The pressure at which the entropy at 298 K of MgAgSb (half-Heusler) equals 37.03 J/(K·mol of atoms) within 0.20 J/(K·mol of atoms) is sought. Calculations are carried out with PET-OMAD-S in UPET. The available settings are limited to 0, 1.5, 3 and 6 GPa, and no runs are possible at other values.

A first calculation at 0 GPa yields 40.91 J/(K·mol of atoms). With the first run made at a limit of the range and its value too high, settings on only one side are left for consideration. 1.5 GPa is selected next. The result is 39.64 J/(K·mol of atoms). The last two runs are joined by a straight line, which meets the target at roughly 4.6 GPa. A run at 6 GPa, the nearest available setting, yields 36.93 J/(K·mol of atoms). This is within the tolerance around the target of 37.03 J/(K·mol of atoms), and the search is ended after three runs.